Screening films that contain zinc for a target ionisation energy

Which of 9 films that contain zinc has an ionisation energy of 6.38 eV, to within 0.04 eV? To answer this, candidates are calculated one after another with r2SCAN+D4 in the unnamed plane-wave code. The geometries were taken from an earlier relaxation with r2SCAN.

The band gap of each candidate is known from earlier calculations and is listed below.

```
candidate          crystal structure    film  band gap (eV)
Zn2BeSe2S(11-20)                P3m1   3.8 Å           3.62
HgZnTe2(11-20)                   R3m   4.4 Å           1.92
ZnHgTeSe(11-20)                 P3m1   8.5 Å           1.52
MgZnSe2(11-20)                  P3m1   6.2 Å           3.05
ZnCd2S3(100)                      C2   6.0 Å           2.35
ZnSe(11-20)                 wurtzite   8.1 Å           2.69
MgZn2Cd3O6(10-10)               P31m  15.2 Å           1.14
MgZn4S5(100)                    Imm2   7.6 Å           3.20
MgZn3Cd2O6(10-10)               P31m  15.3 Å           1.37
```

In earlier results for films that contain zinc, the crystals with a larger band gap mostly also have a higher ionisation energy. The search makes use of this.

1. The search begins with ZnSe(11-20), which gives 6.13 eV.
2. The value is below the target. A larger band gap is therefore sought, and MgZnSe2(11-20) (3.05 eV) is calculated next, giving 6.21 eV.
3. Since the result is too low, the search moves to a larger band gap. The candidate Zn2BeSe2S(11-20), whose band gap is 3.62 eV, gives 6.43 eV.
4. A linear estimate from the two latest results gives a band gap of approximately 3.49 eV. Of the candidates not yet calculated, MgZn4S5(100) lies nearest at 3.20 eV, and it yields 6.40 eV.

This crystal therefore meets the target of 6.38 eV, and the search concludes after four runs.